My aim is a crystal among 12 silicon-doped crystals that contain aluminium with a substitution energy of -0.5 eV, give or take 0.1 eV. I run SevenNet-0 calculations in SevenNet for one candidate after another. For each candidate, the change in volume per atom from earlier calculations is listed below.

\begin{tabular}{lrrr}
\hline
candidate & crystal structure & defect & change in volume (\%) \\
\hline
Al4Ga4As5P3 & Pm & Si-doped, cell of 32 atoms & -0.5 \\
AlGa5N6 & Cm & Si-doped, cell of 48 atoms & -0.6 \\
SrAl2GaAs & P3m1 & Si-doped, cell of 30 atoms & -0.6 \\
AlGa2As3 & Imm2 & Si-doped, cell of 30 atoms & -0.5 \\
Sc2AlInN4 & I4/mmm & Si-doped, cell of 32 atoms & 5.7 \\
AlInSbP & P-4m2 & Si-doped, cell of 32 atoms & 0.9 \\
AlGaInBSb4 & Cm & Si-doped, cell of 32 atoms & -0.3 \\
TiAl & WC type & Si-doped, cell of 36 atoms & -1.2 \\
ScAlO3 & R32 & Si-doped, cell of 40 atoms & -1.2 \\
AlGaIn2As4 & R3m & Si-doped, cell of 32 atoms & -0.3 \\
Ti2AlGa & Pmmm & Si-doped, cell of 32 atoms & -0.8 \\
AlGa2N3 & I-4m2 & Si-doped, cell of 30 atoms & 0.3 \\
\hline
\end{tabular}

I used a trend from earlier results for silicon-doped crystals that contain aluminium. Those with a larger change in volume per atom mostly also have a higher substitution energy. The first calculation, for Si-doped Al4Ga4As5P3, gives 0.7 eV. Since the result is too high, I moved to Si-doped TiAl, whose change in volume per atom is smaller at -1.2 %. The result is -0.5 eV. This crystal meets the target of -0.5 eV, and I stopped the search here.